# Finding a match for a specified minimum direct gap among crystals of space group R-3c

To find a crystal among 12 crystals of space group R-3c whose minimum direct gap equals 2.64 eV within 0.20 eV, we calculated the minimum direct gap candidate by candidate using r2SCAN in GPAW 26.7.0.

The table below lists the formation energy of each candidate, as known from earlier calculations.

| candidate | formation energy (eV/atom) |
|---|---|
| AlBiO3 | −2.2028 |
| MgSiO3 | −2.7188 |
| TlPbBr3 | −1.1146 |
| ZnSiO3 | −2.0789 |
| ZnGeO3 | −1.4916 |
| LuBO3 | −3.3163 |
| ZnCO3 | −1.5814 |
| TaAgO3 | −2.2178 |
| MgGeO3 | −2.1152 |
| MgCO3 | −2.2222 |
| LaCrS3 | −1.7479 |
| NbCuO3 | −2.1085 |

Earlier results for crystals of space group R-3c link a higher formation energy to a smaller minimum direct gap in most cases, and this tendency served as a guide in choosing among them.

1. The first candidate, MgCO3, gives a minimum direct gap of 6.35 eV.
2. This is above the target, so we turned to a crystal with a higher formation energy, namely TlPbBr3 (−1.1146 eV/atom), which gives 2.69 eV.

For TlPbBr3, we obtain 2.69 eV, which meets the target, so no further candidates were calculated beyond the two runs already made.